At what biaxial strain in the (0001) plane does InCoNi (P3m1) reach a density of 9.567 g/cm³, to within 0.020 g/cm³? I run PBEsol calculations in GPAW to answer that. I can run the calculations at 0, +1, +2 and +3 % and at no other settings.

My first run is at 0 %. It gives 9.694 g/cm³.

So far the value comes out too high. I choose +1 % next because stretching a crystal usually lowers its density, and it gives 9.561 g/cm³.

This lies within the tolerance, so I stop the search.